# Finding the share of Ir replaced by Pd that gives Co3Ir2 (R-3m) its target lattice parameter c

This memo tracks a search: for Co3Ir2 (R-3m), what share of Ir replaced by Pd brings the lattice parameter c to 10.405 Å within 0.010 Å? Each run uses PBEsol in VASP 6.6.1. Keep in mind that the calculations can only be done at 0, 25, 50, 75 and 100 %.

We start at 50 % and get 10.476 Å.

Since the result is too high and a single run gives no direction, we add a run at 0 %, which gives 10.375 Å.

A straight line through the last two runs reaches the target at about 15 %. The nearest available setting is 25 %, which gives 10.431 Å.

No setting hits the target. The target of 10.405 Å falls between the results for 0 % and 25 %, but neither lands within the tolerance. The closest is 25 %, at 10.431 Å. A straight line between the two puts the target at roughly 13 %.